### Setting the pressure to obtain a given volume per atom for VW4N5 (I4/m)

Using MACE-MPA-0 in MACE, we determine the pressure at which VW4N5 (I4/m) attains a volume per atom of 10.01 Å³, to within 0.01 Å³. We compute this quantity only at 0, 1.5, 3 and 4.5 GPa.

The search begins at 0 GPa, which yields 10.06 Å³.

So far the value is too high. The known trend that pressure lowers the volume per atom points toward 1.5 GPa, and the run there produces 10.01 Å³. With this value inside the tolerance around the target of 10.01 Å³, the search concludes.